Among 11 crystals that contain tin, one with a band gap of 2.83 eV, within 0.10 eV, is wanted. The calculations are done with revPBE in GPAW 26.7.0, candidate by candidate. The structures used here come from an earlier relaxation with PBE, not with the method of the present calculations. Here are the candidates with their mean atomic mass, which is known in advance.

```
candidate   structure  mean atomic mass (u)
Ti2SnPb3O9         Cm                  65.3
Sr2HfSnO6      P4/mmm                  56.8
SnSiO4           P2_1                  35.1
Zn2SiSnN4          Pc                  41.7
SiGeSn2O8        Cmm2                  38.8
SnP         rock salt                  74.8
CuAuSn2         P-3m1                 124.5
GeSnC2            R3m                  53.8
Ba2TiSnO6        Pmm2                  53.7
Cs2SnPbBr6     P4/mmm                 107.1
TiWSnTe6           Cm                 124.0
```

For crystals that contain tin, a higher mean atomic mass has mostly gone together with a smaller band gap in earlier results, and this helps us decide which candidate to try.

1. We begin with TiWSnTe6. Its band gap comes out as 0.00 eV.
2. Too low. The next choice is Zn2SiSnN4, with a lower mean atomic mass of 41.7 u, and it yields 1.50 eV.
3. The value lies below the target. We therefore choose a crystal with a lower mean atomic mass, namely SnSiO4 (35.1 u), which gives 2.89 eV.

The search ends here, as this crystal matches what we were looking for.